Target: a minimum direct gap of 3.758 eV for Al5GaN6 (P31m), within 0.030 eV. Variable: biaxial strain in the (10-10) plane. Method: LDA in CP2K. Structures: relaxed with PBEsol prior to these calculations. The available settings are limited to 0, +1, +2 and +3 %.

At 0 % the result is 3.839 eV. Run one sat at the edge of the available settings and came out too high. With one side left to search, +2 % is next. Result: 3.552 eV. A straight line through the last two runs reaches the target at about +0.6 %. The nearest available setting, +1 %, gives 3.754 eV. This meets the target. Result: +1 %, 3.754 eV, after three runs.